Finding the share of Sb replaced by As that gives CoSbS (P2_13) the formation energy we want

At what share of Sb replaced by As does the formation energy of CoSbS (P2_13) reach −0.4787 eV/atom, to within 0.0020 eV/atom? In this example we answer that question with PBEsol calculations in VASP. You cannot pick any setting you like, though. A run can be carried out at 0, 25, 50, 75 and 100 % only.

At 0 %, the first run comes out at −0.4724 eV/atom.

Our first run sat at one end of the range of settings, and the value it gave was too high. The only way forward is towards the other end, so we try 25 % next and obtain −0.4778 eV/atom.

The result is close enough to the target value of −0.4787 eV/atom, so no further runs are needed.